Among 12 crystals of two elements, which reaches a net spin moment per atom of 1.58 μB to within 0.06 μB? FLEUR MaX-R8.1 calculations with WC, one candidate at a time, will tell. Geometries come from an earlier relaxation with LDA.

For every candidate, the density of states near the Fermi level is already available from previous calculations and is listed below.

```
candidate,structure,DOS within 0.2 eV of the Fermi level (states/eV per atom)
Fe7Co,Im-3m,0.89
Fe3Pd,R-3m,0.77
TmZn,CsCl type,3.56
Fe3Pt,R-3m,0.77
Fe7Ni,C2/m,1.08
FeRh,Cmmm,1.33
MnFe3,R-3m,1.17
Fe7Pt,Im-3m,0.90
Fe3Co,R-3m,0.90
Fe2Ni,I4/mmm,0.84
MnRh,P4/mmm,1.00
Fe3Rh,R-3m,0.93
```

Earlier results for crystals of two elements show that those with a higher density of states near the Fermi level mostly have a smaller net spin moment per atom. This guides the choice of candidates. The first candidate is Fe3Co, with a net spin moment per atom of 2.13 μB. The value exceeds the target, so the next candidate has a higher density of states near the Fermi level. FeRh, at 1.33 states/eV per atom, gives 1.59 μB. This crystal is the one sought, and the search ends here.